At which share of Ge replaced by Sn does the lattice parameter a of GeS (single layer) come to 4.0438 Å, within 0.0100 Å? I used PBE calculations in VASP 6.6.1 to find out. I can only run the calculation at the following settings: 0, 25, 50, 75 and 100 %.

The first run, at 50 %, gives 3.9299 Å. That is too low, and one run does not show which way to go, so I made a second run at 0 %. It gives 3.6655 Å. A straight line through the last two runs reaches the target at about 72 %. The nearest setting available is 75 %, which gives 4.0169 Å. That was the right direction, but not far enough. The next run, at 100 %, gives 4.0786 Å. No available setting meets the target. The results for the neighbouring settings 75 % and 100 % enclose 4.0438 Å, yet both fall outside the tolerance. I list 75 % as the closest, with 4.0169 Å, and linear interpolation between the two gives about 86 %.

The table below records every run, in the order in which I performed them.

| share replaced (%) | a (Å) |
|---|---|
| 50 | 3.9299 |
| 0 | 3.6655 |
| 75 | 4.0169 |
| 100 | 4.0786 |